Dependence of the mean nearest-neighbour distance of TiPdSi2 (P2_1/m) on pressure

For TiPdSi2 (P2_1/m), the pressure is sought at which the mean nearest-neighbour distance comes to 2.397 Å, with a tolerance of 0.002 Å. The runs are PBEsol calculations performed in GPAW 26.7.0. The available runs are restricted to 0, 3, 6 and 9 GPa, and no intermediate settings can be computed.

The initial run is made at 0 GPa and yields 2.423 Å. The current value is too high. It is known that pressure usually brings the atoms closer together. The search therefore moves to 3 GPa, which yields 2.410 Å. A linear estimate from the last two runs gives about 6.0 GPa. Since 6 GPa is the nearest available setting, it is used next, yielding 2.398 Å. The target, 2.397 Å, is thus reached within the tolerance after three runs.